### Determination of the biaxial strain in the (11-20) plane yielding a specified mean nearest-neighbour distance for Cd6Te2SeS3 (P3m1)

The question is at which biaxial strain in the (11-20) plane the mean nearest-neighbour distance of Cd6Te2SeS3 (P3m1) comes to 2.5957 Å, within 0.0020 Å. It was answered by calculations with PBEsol using SIESTA 5.4.2. Only the values 0, +1, +2 and +3 % can be sampled in the calculations.

Initially, a value of 2.5764 Å was obtained at 0 %. Because stretching a crystal usually moves its atoms apart, a value that is too low indicates on which side the next setting should lie. Accordingly, +2 % was tried, with a result of 2.5919 Å. The last step went in the right direction but not far enough, so the next run was made further on, at +3 %. It gave 2.6013 Å. The search was concluded without success. Neighbouring settings +2 % and +3 % give results on either side of 2.5957 Å, but outside the tolerance. A linear estimate puts the target at roughly +2.4 %, while the best available result is 2.5919 Å, for +2 %.

A complete list of the runs, arranged in order of execution, is given in the following table.

```
strain (%)  mean nearest-neighbour distance (Å)
0                                        2.5764
2                                        2.5919
3                                        2.6013
```